We searched 14 crystals of space group Amm2 for a density of 7.48 g/cm³ within 0.20 g/cm³, running SevenNet-0 in SevenNet on one candidate at a time.

The table gives the mean atomic mass of each candidate, known in advance.

| candidate | mean atomic mass (u) |
|---|---|
| Fe3Co7 | 58 |
| ZrHf3S8 | 74 |
| Si3Ge4Pb | 73 |
| MgZnSi4O10 | 23 |
| Ag2Au2SeO | 117 |
| Si14GeSn | 37 |
| Si5Ge3 | 45 |
| MgZnGe4O10 | 34 |
| FeAuSe2 | 103 |
| Ti3WSi8 | 46 |
| MgZnSn4O10 | 45 |
| Zn3CdS4 | 55 |
| Si4GeC3 | 28 |
| KLaHf2O6 | 63 |

For crystals of space group Amm2, a higher mean atomic mass had mostly come with a higher density in earlier results, so the search followed that trend.

1. The search began with Si4GeC3, at 3.61 g/cm³.
2. Since the result was too low, we chose ZrHf3S8, with a higher mean atomic mass of 74 u. It gave 5.96 g/cm³.
3. Following a straight line through the last two points to a mean atomic mass of about 104 u, we chose FeAuSe2 (103 u). The result was 7.57 g/cm³.

That matched the target of 7.48 g/cm³, so the search stopped after three runs.